Our task is to locate the strain along [001] under uniaxial stress that brings the volume per atom of TiV2W3N6 (Imm2) to 9.75 Å³, within 0.02 Å³, by means of PBE calculations in VASP 6.6.1. Calculations are available only at the following settings: -3, -1.5, 0, +1.5 and +3 %.

We begin at 0 %, which yields 9.66 Å³. Because stretching a crystal usually gives it more volume, a result that is too low tells us on which side of the current setting to look. The next run uses +3 % and yields 9.85 Å³. Drawing a straight line through the two most recent points, we expect the target at roughly +1.4 %. The closest setting we can use is +1.5 %. It gives 9.75 Å³. This agrees with the target within the tolerance, and the search concludes.